Screening crystals of the WC type by phonon-limited resistivity at 300 K

The target was a phonon-limited resistivity at 300 K of 10 μΩ cm, within 1 μΩ cm, among 9 crystals of the WC type. Calculations used PBEsol in the unnamed code, one candidate at a time. Earlier calculations had already given the Fermi velocity for every candidate. These values are shown in the table.

```
candidate	mean Fermi velocity (×10⁵ m/s)
CuIr	3.0
CuPt	7.2
WGe	4.9
GaAg	11.7
PtRu	3.7
YTe	2.7
CdPd	7.8
WSi	4.9
MoP	6.3
```

Earlier results for crystals of the WC type showed that those with a higher Fermi velocity mostly had a lower phonon-limited resistivity at 300 K. This trend guided the choice of candidates. Candidate 1, WSi, gave a phonon-limited resistivity at 300 K of 14 μΩ cm. Too high. A higher Fermi velocity was sought, and MoP, at 6.3 ×10⁵ m/s, gave 10 μΩ cm. The match was found here, after two runs.